The aim is a volume per atom of 14.95 Å³ for BaBPF10 (P-62m), within 0.01 Å³, and the biaxial strain in the (0001) plane needed for it is determined by calculation (PET-OMAD-S, UPET). Calculations can be carried out only at the following settings: 0, +0.5, +1 and +1.5 %.

A first run was made at 0 %, giving 14.85 Å³. The result so far is too low. Given that stretching a crystal usually gives it more volume, the appropriate next setting is +1 %, and the value obtained with it is 14.95 Å³. The result lies within the tolerance of the target, and no further runs are made. In total, two runs were required.